Biaxial strain in the (001) plane as a control on the density of V6Cu2CO (P4/mmm)

Calculations with PET-OMAD-S in UPET are used to determine the biaxial strain in the (001) plane at which V6Cu2CO (P4/mmm) has a density of 6.49 g/cm³, to within 0.02 g/cm³. No settings other than -1.5, 0, +1.5 and +3 % were considered in the runs.

The search opens with a run at 0 %, which gives 6.62 g/cm³.

The current value is too high, and the physics offers a clear guide here: stretching a crystal usually lowers its density. Following this, the search turns to +3 %, where the value is 6.34 g/cm³.

Fitting a straight line to the last two results gives an estimate of about +1.4 %. The nearest available choice is +1.5 %, where the calculation returns 6.48 g/cm³.

The value falls within the tolerance, and the search stops here, having used three runs.